# Finding the biaxial strain in the (010) plane that gives Cu3Sn (Pmmn) a chosen mean nearest-neighbour distance

For Cu3Sn (Pmmn), I searched for the biaxial strain in the (010) plane that gives a mean nearest-neighbour distance of 2.6306 Å within 0.0006 Å, using calculations with MACE-MPA-0 in MACE. Only -3.6, -2.4, -1.2 and 0 % could be used as settings in my runs.

I started at 0 % and got 2.6366 Å. Because stretching a crystal usually moves its atoms apart, and my value was too high, I tried -1.2 % next and obtained 2.6309 Å. That is close enough to the target of 2.6306 Å, and the search ended after two runs.